**Search among crystals that contain titanium for a crystal with a prescribed formation energy**

Calculations with VASP 6.6.1 at the r2SCAN level were carried out candidate by candidate to find which of 11 crystals that contain titanium has a formation energy of −0.54 eV/atom within 0.10 eV/atom.

Table entries below give the mean nearest-neighbour distance of each candidate as known from earlier calculations.

```
candidate      structure  mean nearest-neighbour distance (Å)
TiVC2               Pmmm                                 2.09
BaTi2SnO7           Imma                                 2.02
CaTi2PbO6           P4mm                                 2.00
TiNbGe2             Cmmm                                 2.61
TiNbCN             P-6m2                                 2.08
Ti8Mo4CN3          P-3m1                                 2.28
TiNbAl2Co2Pt2       Pmmm                                 2.63
ZrTi3N4             C2/m                                 2.11
Ti3VO8              Immm                                 1.94
Ti3NbSi4            Pmmm                                 2.60
La2TiPbO6            R-3                                 2.11
```

The choice among the candidates is guided by earlier results for crystals that contain titanium, in which a larger mean nearest-neighbour distance mostly came with a higher formation energy.

1. Calculated first, CaTi2PbO6 has a formation energy of −3.00 eV/atom.
2. Since the result falls short of the target, we moved to a larger mean nearest-neighbour distance and calculated Ti3NbSi4 (2.60 Å), obtaining −0.48 eV/atom.

As this value agrees with −0.54 eV/atom within the tolerance, this is the crystal sought, and the search ends here.